This entry tracks a search for the strain along [111] under uniaxial stress that brings the band gap of SrSnO3 (cubic perovskite) to 1.39 eV, within 0.01 eV, using TPSS calculations in VASP. Bear in mind that we can only look at -2, -1, 0, +1 and +2 %, since those are the settings for which runs can be done here.

The first run, at -1 %, gives 1.44 eV. Too high so far, and one point is not enough to choose a direction. The second run, at -2 %, gives 1.47 eV. A straight line through the last two runs reaches the target at about +0.7 %. The nearest available setting is +1 %, which gives 1.32 eV. From the last two runs, a linear estimate places the target at about -0.4 %. At 0 %, the closest available setting, the result is 1.39 eV. The search is finished: the result lies within the tolerance, reached in four runs.

The table below lists every run described above, in the order in which they were made.

| strain (%) | band gap (eV) |
|---|---|
| -1 | 1.44 |
| -2 | 1.47 |
| 1 | 1.32 |
| 0 | 1.39 |